Which of 11 crystals of space group Pm-3m has a mean nearest-neighbour distance of 2.506 Å, within 0.040 Å? We answer this by calculating the mean nearest-neighbour distance of one candidate after another with PBEsol in VASP. The mean atomic mass of each candidate is already known and is listed below.

| candidate | mean atomic mass (u) |
|---|---|
| La4Bi3Sb | 163.0 |
| TiNb3C4 | 46.8 |
| Zn4Se3S | 66.3 |
| Na3LiCl4 | 27.2 |
| CdPb3Te4 | 155.6 |
| Na3LiF4 | 19.0 |
| Li8SeS3 | 19.2 |
| Lu3AlN | 113.2 |
| Na3LiBr4 | 49.4 |
| CsLi3F4 | 28.7 |
| SrPb3Se4 | 128.1 |

Earlier results for crystals of space group Pm-3m link a higher mean atomic mass to a larger mean nearest-neighbour distance in most cases, and the candidates are chosen accordingly.

1. The first candidate is CsLi3F4, with a calculated mean nearest-neighbour distance of 2.550 Å.
2. Since the result exceeds the target, the next candidate has a lower mean atomic mass. This is Li8SeS3 (19.2 u), which gives 2.471 Å.

This crystal meets the target, and no further candidates are examined.